For LuH2 (fluorite), the share of Lu replaced by Ti is varied until the density comes to 3.769 g/cm³ within 0.300 g/cm³. Method: PBE, program: GPAW. No settings other than 0, 25, 50, 75 and 100 % can be run.

Starting at 75 %, a value of 5.678 g/cm³ is found.
Above target. To learn the direction, 50 % is tried next: 7.169 g/cm³.
Moving the other way, to 100 %, a value of 3.832 g/cm³ is obtained.
The result lies within the tolerance of the target, so the search was ended after three runs.